We look for a formation energy of −0.3949 eV/atom, within 0.0600 eV/atom, among 13 crystals of space group Pm. Each candidate is calculated in turn with MACE-MPA-0 in MACE. The volume per atom of each candidate is known from earlier calculations:

```
candidate     volume per atom (Å³)
HfTiMoN3                    10.659
CoNi5PdIrSi8                12.681
CoPdSiGe                    13.966
Re3MoSb2S4                  18.766
AlBSbAs                     20.927
PdPt5SiGe2                  15.425
Al2Ga4Sb2PN3                19.349
HfCdFe2Re2                  15.649
NiPd3Pt2Si3                 14.014
Si5Sn3                      25.512
AlGaIn2As4                  26.644
CoNiSiGe                    12.657
TiSi2SnO8                    9.768
```

For crystals of space group Pm, earlier results suggest that volume per atom and formation energy rise together: a larger volume per atom usually means a higher formation energy. This is how the candidates are chosen.

1. The first candidate is AlBSbAs, with a formation energy of 0.1240 eV/atom.
2. Above the target. Next is HfCdFe2Re2, with a volume per atom of 15.649 Å³, which is smaller. The calculation gives 0.0340 eV/atom.
3. That is above the target, so the next candidate has a smaller volume per atom: CoNiSiGe, at 12.657 Å³. It gives −0.3969 eV/atom.

The result is within the tolerance. This is the crystal we were searching for.